We seek the pressure at which LiScS2 (R-3m) has an effective electron mass of 0.462 mₑ, within 0.005 mₑ. The answer comes from LDA calculations in FLEUR. All structures were first relaxed with PBEsol. The calculations here used those structures. The calculations can be done at 0, 2, 4 and 8 GPa only.

The first run, at 8 GPa, gives 0.424 mₑ. The search started from an extreme setting. That run gave a value that was too low. All remaining settings therefore lie on one side. The next choice was 4 GPa, which gave 0.463 mₑ. The value falls within the tolerance. The search took two runs in all.